At what share of Ni replaced by Pt does the lattice parameter a of Ta2Ni (I4/mcm) come to 6.37 Å within 0.01 Å? I determined this with vdW-DF-cx calculations in VASP. The available runs cover 0, 25, 50, 75 and 100 % and nothing in between.

My first calculation is at 75 %. It gives 6.33 Å.

Since the result is too low and one point gives no direction, I add a run at 100 %. It gives 6.37 Å. That is close enough, so no further runs were needed.